### The biaxial strain in the (10-10) plane at which MgZn5O6 (P3m1) reaches a chosen strain normal to the plane

Problem: find the biaxial strain in the (10-10) plane for which the strain normal to the plane of MgZn5O6 (P3m1) is -1.94 %, within 0.40 %. Method: calculations with rigid-ion Morse, carried out in LAMMPS. The available settings are -3, -1.5, +1.5 and +3 %, and no other values can be run.

A first run is made at +3 %, and it gives -3.62 %. The value so far is too low. Since a crystal that is stretched in a plane usually gets thinner across it, the next setting to try is -1.5 %, which gives 1.85 %. The linear estimate from the last two runs is about +1.6 %. The closest setting we can use is +1.5 %, and there the result is -1.83 %. This meets the target of -1.94 % within the tolerance, and the search ends.